Finding the pressure at which CaGeH2O4 (I-42d) reaches a chosen volume per atom

Calculations with LDA in CP2K 2026.2 are used to find out which pressure brings the volume per atom of CaGeH2O4 (I-42d) to 9.1 Å³, to within 0.1 Å³. Calculations can only be carried out at the following settings: 0, 3, 6 and 9 GPa.

Starting at 0 GPa, the calculated value is 9.8 Å³. At this stage the value is too high. Since pressure lowers the volume per atom, the search moved to 3 GPa, and the calculation there gave 9.5 Å³. From the last two runs, a straight line would reach the target near 7.0 GPa. Since the nearest available setting is 6 GPa, the next run uses it and gives 9.3 Å³. Drawing a straight line through the last two results puts the target at about 9.0 GPa. The closest available setting is 9 GPa, and there the value is 9.1 Å³. This result is close enough to the target of 9.1 Å³, and the search stops after four runs.